Goal: a volume per atom of 25.459 Å³, within 0.500 Å³, among 12 crystals that contain zinc. One candidate per run, calculated with PET-OMAD-S+D3(BJ) in UPET.

Known mean atomic mass for all candidates:

```
candidate,structure,mean atomic mass (u)
BaSrZnMoO6,R-3m,48
ZnIn2Se4,Aem2,87
ZnCdF4,Cmmm,42
Mg2ZnCdSe4,P3m1,68
ZnAl2Se4,I-4,62
MgZnSi2S6,P1,34
ZnCdHgTe3,Imm2,127
ZnSiAs2,I-42d,61
Zn2PBr,R3m,60
Zn3Bi2S2Cl8,C2/m,64
Zn2BeSeS2,I-4m2,47
MgZnCd2S4,Cm,55
```

Within crystals that contain zinc, candidates with a higher mean atomic mass have mostly shown a larger volume per atom in earlier results, which directs the selection.

1. ZnAl2Se4 comes first and gives 22.516 Å³.
2. To raise the result, Mg2ZnCdSe4 is tried, with a higher mean atomic mass of 68 u. It gives 24.831 Å³.
3. Too low. A candidate with a higher mean atomic mass is next, ZnIn2Se4 (87 u), which gives 25.112 Å³.

The search stops here, since this crystal matches 25.459 Å³.